The aim here is to find the biaxial strain in the (001) plane at which the in-plane stress of Ti2BrN2Cl (Pmm2) reaches 1.8 GPa within 0.4 GPa, using PBE+D3(BJ) calculations in VASP 6.6.1. Runs are available at -1.5, -0.75, +0.75 and +1.5 % and at no other settings, which means the setting in question can only be one of these.

A first calculation at -1.5 % yields -3.8 GPa. It is known that more stretching needs more tensile stress. With the current value too low, this pointed the search toward -0.75 %, and the run there gave -1.8 GPa.

A linear estimate from the last two results places the target near +0.60 %. The closest setting available is +0.75 %, where the value is 1.8 GPa. This satisfies the tolerance, and the search is complete.

Each run mentioned above appears in the table that follows, listed in the sequence in which it was made.

| strain (%) | in-plane stress (GPa) |
|---|---|
| -1.5 | -3.8 |
| -0.75 | -1.8 |
| 0.75 | 1.8 |